To find the biaxial strain in the (10-10) plane giving ThLaRu6B4 (P6/mmm) a density of 11.01 g/cm³ (tolerance 0.02 g/cm³), a series of PBEsol calculations was run in the unnamed plane-wave code. Calculations are available only at the following settings: -3, -2, -1 and 0 %.

A first calculation at 0 % yields 10.65 g/cm³. The current result is too low. Since stretching a crystal usually lowers its density, the next run uses −1 %, on the side this indicates. It gives 10.77 g/cm³. A straight line through the last two runs reaches the target at about −3.0 %. The nearest available setting is −3 %, which gives 11.01 g/cm³. This is within the tolerance, and the search ends.

For reference, the runs are tabulated below in the order in which they were carried out.

```json
[
  {"strain (%)": 0, "density (g/cm³)": 10.65},
  {"strain (%)": -1, "density (g/cm³)": 10.77},
  {"strain (%)": -3, "density (g/cm³)": 11.01}
]
```